Tuning the mean nearest-neighbour distance of Ti2CdSi (Pmmm) through the shear strain between [010] and [100]

At which shear strain between [010] and [100] does the mean nearest-neighbour distance of Ti2CdSi (Pmmm) reach 2.6933 Å, within 0.0010 Å? Calculations with PBEsol in VASP are used to find out. Results can be obtained at 0, +1.8, +3.6 and +5.4 %, but not at intermediate settings.

The first run, at 0 %, gives 2.7196 Å. A value too high at the extreme setting leaves settings on one side only. Of these, +3.6 % comes next. Its result is 2.7031 Å. A linear estimate from the last two results puts the target near +5.7 %. The closest setting available, +5.4 %, gives 2.6939 Å. This meets the tolerance. The search is complete.